The goal is the share of Y replaced by Hf at which YB2 (P6/mmm) has a mean nearest-neighbour distance of 2.0847 Å, to within 0.0060 Å. Each run uses PBEsol in the unnamed code. The available settings are 0, 33.3, 66.7 and 100 %. No others can be computed.

Start at 100 %. This gives 2.0356 Å. The result is too low, and the first run sat at the edge of the range. So only one direction is left. Running 66.7 % gives 2.0597 Å. A straight line through the last two results points to 32 %. The nearest setting we can use is 33.3 %. It gives 2.0851 Å. The target is 2.0847 Å, and this result lies within the tolerance. We stop here.